For AlSb (zinc blende), we seek the strain along [110] under uniaxial stress at which the volume per atom comes to 29.41 Å³ within 0.04 Å³, using PBEsol calculations in VASP. Calculations are available only at -3, -1.5, 0, +1.5 and +3 %, so the answer must be chosen from these settings.

The first run, at 0 %, gives 29.34 Å³. Because stretching a crystal usually gives it more volume, a value that is too low calls for a move to +3 %. That setting gives 29.73 Å³. The target lies between the results at 0 % and +3 %, so the next run is at +1.5 %, between them. It gives 29.54 Å³. Between the neighbouring settings 0 % and +1.5 % the result crosses 29.41 Å³, but no available setting lands within the tolerance. The closest is 0 %, at 29.34 Å³. A linear estimate puts the crossing at about +0.5 %.